**Search for the pressure that gives Ag2I3 (R-3c) a target lattice parameter c**

At which pressure does Ag2I3 (R-3c) have a lattice parameter c of 19.894 Å? A deviation of up to 0.030 Å is accepted. The search uses PET-MAD-S 1.6 calculations run in UPET 0.3.1. The set of accessible settings is limited to 0, 1.5, 3 and 4.5 GPa.

At 0 GPa, the first run gives 20.557 Å. The current value is too high. It is known that pressure usually shortens the lattice parameters. The next setting is chosen on that basis. The run uses 1.5 GPa. It gives 20.225 Å. A linear estimate from the last two runs gives about 3.0 GPa. The closest setting available is 3 GPa. The run there gives 20.025 Å. A straight line through the last two runs reaches the target at about 4.0 GPa. The nearest available setting is 4.5 GPa. It gives 19.899 Å. The target of 19.894 Å is met within the tolerance. The search stops here.